### Which of the crystals of space group P6_222 has the bulk modulus I was after

To find which of 11 crystals of space group P6_222 reaches a bulk modulus of 99 GPa (within 4 GPa), I ran PET-OMAD-S in UPET on one candidate after another.

Earlier calculations give the volume per atom of each candidate, listed in the table below.

| candidate | volume per atom (Å³) |
|---|---|
| WPb2 | 21.73 |
| WSn2 | 19.11 |
| TaSi2 | 14.31 |
| MoPb2 | 21.73 |
| MoSn2 | 19.08 |
| WSi2 | 13.32 |
| SrPt2Si | 19.82 |
| CrSi2 | 11.60 |
| MoSi2 | 13.22 |
| VSi2 | 12.45 |
| NbGe2 | 15.87 |

Among crystals of space group P6_222, a larger volume per atom has mostly gone with a lower bulk modulus in earlier results. I relied on that when picking candidates.

The first run, on CrSi2, gives 202 GPa. With the value too high, the next candidate is MoPb2, with a larger volume per atom (21.73 Å³). It yields 101 GPa. This is the one, and the search ends here.